The search concerns BaSrTi2O6 (Amm2) and asks which biaxial strain in the (001) plane brings its in-plane stress to 7.808 GPa, within 0.900 GPa. The answer is obtained from PBEsol calculations in the unnamed code. Calculations are available only at -2.4, -1.2, +1.2 and +2.4 %.

A first calculation at -2.4 % yields -9.708 GPa. More stretching needs more tensile stress, as is known. As the value so far is too low, the search continues with +1.2 %, which produces 4.145 GPa. A linear estimate from the last two runs places the target at about +2.2 %. The run is made at +2.4 %, the nearest available setting, and gives 7.815 GPa. The result meets the target of 7.808 GPa within the tolerance, so the search stops after three runs.